Mean nearest-neighbour distance of ZrNbN2 (P-6m2) as a function of strain along [11-20] under uniaxial stress

This section searches for the strain along [11-20] under uniaxial stress that gives ZrNbN2 (P-6m2) a mean nearest-neighbour distance of 2.231 Å, with a tolerance of 0.001 Å. All runs use PET-OMat-S, as implemented in UPET. Calculations are available only at 0, +1.2, +2.4 and +3.6 %.

At 0 %, the first run yields 2.247 Å.

Settings on only one side remain after the first run, at an extreme setting, returned a value that is too high. Running +1.2 % next gives 2.242 Å.

Drawing a straight line through the last two results gives about +3.8 % for the target. We use +3.6 %, the nearest available setting, and obtain 2.230 Å.

The result lies within the tolerance, so the search stops here.